Which of 9 crystals of space group P4/mmm that contain iridium has a degree of spin polarisation near the Fermi level of 57.22 %, within 2.00 %? We calculate the degree of spin polarisation near the Fermi level for one candidate at a time, with PBEsol in FLEUR MaX-R8.1.

The mean atomic mass of every candidate is already known:

| candidate | mean atomic mass (u) |
|---|---|
| Al4Co2NiIr | 60 |
| Al4CoNiIr2 | 76 |
| MnGa2Ir | 97 |
| Co2NiPt4Ir | 144 |
| Co2NiCu4Ir | 78 |
| Co2IrMo | 102 |
| Ag2PtIr | 151 |
| MnAl2Ir | 75 |
| Ir2Pb2O5 | 98 |

For crystals of space group P4/mmm that contain iridium, earlier results suggest that the degree of spin polarisation near the Fermi level is mostly lower when the mean atomic mass is higher. We let this guide the search. We start with MnAl2Ir. Its degree of spin polarisation near the Fermi level comes out as 69.21 %. The result is above the target, so we move to a higher mean atomic mass. The crystal MnGa2Ir, at 97 u, gives 12.45 %. A straight line through the last two results puts the target at a mean atomic mass of about 80 u. Of the crystals left, Co2NiCu4Ir (78 u) comes nearest, and it gives 56.22 %. This is the crystal we were looking for.